**Reaching a target mean nearest-neighbour distance in SnPbSeS (Pmm2) by adjusting the biaxial strain in the (001) plane**

The question here is at which biaxial strain in the (001) plane the mean nearest-neighbour distance of SnPbSeS (Pmm2) reaches 2.8479 Å, within 0.0020 Å. We answer it with r2SCAN calculations in VASP 6.6.1. The available settings are limited to -2.25, -1.5, -0.75 and 0 %.

At −1.5 %, the first calculation yields 2.8358 Å.

Our current value is too low, and stretching a crystal usually moves its atoms apart. The search therefore moves to 0 %, which gives 2.8627 Å.

A linear estimate from the last two runs points to about −0.83 %. The nearest setting we can use is −0.75 %, and it gives 2.8493 Å.

The result falls within the tolerance, so the search is finished after three runs.